For Bi2O3 (P31c), the volume per atom depends on the biaxial strain in the (0001) plane. The aim is to find the setting that gives 15.0 Å³ within a tolerance of 0.1 Å³, and PBEsol calculations in Quantum ESPRESSO are used for this. Calculations can be carried out at the following settings only: -3.6, -2.4, -1.2 and 0 %.

A starting value of 15.3 Å³ is obtained at 0 %.

The next setting is fixed by the observation that stretching a crystal usually gives it more volume. As the present value is too high, the run is made at -1.2 %. It gives 15.0 Å³. This is within the tolerance, and the search is ended.